This search uses revPBE+D3(BJ) in CP2K 2026.2 to calculate the band gap of 10 crystals that contain oxygen, one at a time, until one comes to 1.034 eV within 0.100 eV. For the record, PBEsol was used to relax the crystal structures before these values were calculated. Here is the mean atomic mass of every candidate, which is known beforehand.

| candidate | structure | mean atomic mass (u) |
|---|---|---|
| SrSO3 | P2_1/m | 34 |
| La4AlCuO8 | C2/m | 55 |
| K2HgO2 | I4/mmm | 62 |
| In2O3 | Pnma | 56 |
| ZnO | zinc blende | 41 |
| GeTe2O6 | P2_1/c | 47 |
| MgSnO3 | R-3 | 38 |
| Cu2Ag2TeO6 | C2/m | 51 |
| Si3SnO8 | C2 | 28 |
| Lu2ZnO4 | I4/mmm | 68 |

Among crystals that contain oxygen, a higher mean atomic mass has mostly gone with a smaller band gap in earlier results. That is used here to pick candidates. For the first candidate, In2O3, the calculated band gap is 0.403 eV. Since the value falls short, we turn to Cu2Ag2TeO6, with a lower mean atomic mass of 51 u. The result is 0.734 eV. Joining the last two results with a straight line suggests a mean atomic mass near 46 u. Among those left, GeTe2O6 is nearest with 47 u. It comes out at 3.690 eV. Result: no crystal found. The expected mean atomic mass is somewhere between 47 u and 51 u, going by the data so far and the rule used to pick candidates. No untried candidate lies in that interval. For reference, the closest value came from Cu2Ag2TeO6: 0.734 eV.